We sought which of 14 crystals of three elements has a density of 10.125 g/cm³, within 0.200 g/cm³, calculating the density one candidate at a time with PBE in the unnamed code.

The table below gives the known mean atomic mass for all candidates.

| candidate | structure | mean atomic mass (u) |
|---|---|---|
| InPt5Pb | P4/mmm | 185.35 |
| Ru4Si3Ge | P2_1 | 70.15 |
| Sc3AlN4 | I4/mmm | 27.23 |
| Fe5Co2Pd3 | P4/mmm | 71.64 |
| AgPO3 | Fd-3m | 37.37 |
| Ga2SbAs | Pmc2_1 | 84.03 |
| LuGa3O6 | R3 | 48.01 |
| ZnCd3O4 | P-43m | 58.33 |
| Sb4Te3Se3 | C2/m | 110.68 |
| Zr3HfS8 | Pmm2 | 59.05 |
| ZrWSi | P-62m | 101.05 |
| HfAlCu2 | P4mm | 83.14 |
| HfSi4Ge5 | I-4m2 | 65.40 |
| MgAlAu2 | P6_3/mmc | 111.31 |

Since earlier results for crystals of three elements show that a higher mean atomic mass mostly goes with a higher density, the candidates are chosen with this in mind.

Calculated first, ZnCd3O4 has a density of 6.202 g/cm³. As the result is too low, Sb4Te3Se3 was taken next because of its higher mean atomic mass, 110.68 u, and it gives 5.744 g/cm³. This result for Sb4Te3Se3 goes against the rule of thumb, moving away from the target, and so the mean atomic mass cannot be all that matters. With the result below the target, we turned to InPt5Pb, whose mean atomic mass of 185.35 u is higher, and found 16.548 g/cm³. As the result is too high, MgAlAu2 was taken next because of its lower mean atomic mass, 111.31 u, and it gives 10.065 g/cm³. This crystal is therefore the one that was looked for, and the search ends after four runs.